Searching crystals that contain ruthenium for a target density of states near the Fermi level

Among 13 crystals that contain ruthenium, which reaches a density of states near the Fermi level of 0.271 states/eV per atom to within 0.040 states/eV per atom? Calculations with Quantum ESPRESSO 7.5 at the PBE level, one crystal at a time, decide it. The table lists the mean nearest-neighbour distance of each candidate, taken from earlier calculations.

| candidate | mean nearest-neighbour distance (Å) |
|---|---|
| Al2NiRu (Heusler) | 2.55 |
| RuCS (Pmn2_1) | 1.87 |
| La2AlRuO6 (P4/mmm) | 2.08 |
| IrRu4 (I4/mmm) | 2.68 |
| FeRu (CsCl type) | 2.57 |
| CaZrRuPbO6 (F-43m) | 2.16 |
| Ta2Al3Ru3 (Pmmm) | 2.66 |
| Al4NiPtRu2 (Pm) | 2.51 |
| Co3Ni2Ru (P-3m1) | 2.50 |
| AlFeNiRu (F-43m) | 2.55 |
| CoNiRu2 (Pmmm) | 2.58 |
| TiNbRuMo (F-43m) | 2.73 |
| AlRu2W (Heusler) | 2.65 |

Earlier results for crystals that contain ruthenium show that those with a larger mean nearest-neighbour distance mostly have a higher density of states near the Fermi level, which guides the choice. Starting with Co3Ni2Ru, the density of states near the Fermi level comes out as 1.291 states/eV per atom. Too high. Next is RuCS, with the smaller mean nearest-neighbour distance of 1.87 Å, giving 0.214 states/eV per atom. Below the target, hence La2AlRuO6 next, whose mean nearest-neighbour distance of 2.08 Å is larger. Result: 0.280 states/eV per atom. That is within tolerance. This crystal is the one looked for, and the search ends.